For Ge2BiSbSe5 (R3m), the question was at which biaxial strain in the (0001) plane its mean nearest-neighbour distance would equal 2.760 Å, within 0.001 Å. It was answered with rev-vdW-DF2 calculations run in Quantum ESPRESSO. Runs were possible only at -1, -0.5, 0, +0.5 and +1 %.

The first run, at +1 %, gave 2.778 Å.

At this point the result was too high. It is known that stretching a crystal usually moves its atoms apart, so the search moved to +0.5 %. This gave 2.773 Å.

A linear estimate from the last two runs put the target at about −0.80 %, so the next run was at −1 %, the closest setting available. It gave 2.760 Å.

This met the target within the tolerance. In all, three runs were made.